The question was which of 8 crystals of space group C222 has a minimum direct gap of 5.335 eV, to within 0.200 eV. I calculated the minimum direct gap for one candidate at a time with HSE06 in VASP 6.6.1. The crystal structures themselves come from an earlier relaxation with PBE. The mean atomic mass of each candidate, which was already available, is shown in the table that follows.

```
candidate,mean atomic mass (u)
GaAlAs2,61.64
Sn2CO6,38.38
TiSi2O6,22.23
Cd2HgTe3,134.70
Zr2GeO6,39.01
Si2CO6,18.24
ZrTi3O8,30.23
Ge2CO6,28.14
```

Among crystals of space group C222, a higher mean atomic mass usually goes with a smaller minimum direct gap, at least in earlier results. That steered which candidates I picked.

For GaAlAs2, the first candidate, the minimum direct gap came out as 1.746 eV. That is too low, so the next candidate had a lower mean atomic mass: TiSi2O6, at 22.23 u. It gave 5.955 eV. Going by a straight line through the last two results, the target should lie at a mean atomic mass near 28.04 u. I chose Ge2CO6 (28.14 u), the closest of those not yet tried, and got 5.197 eV. This crystal fits the target, so no further candidates needed checking.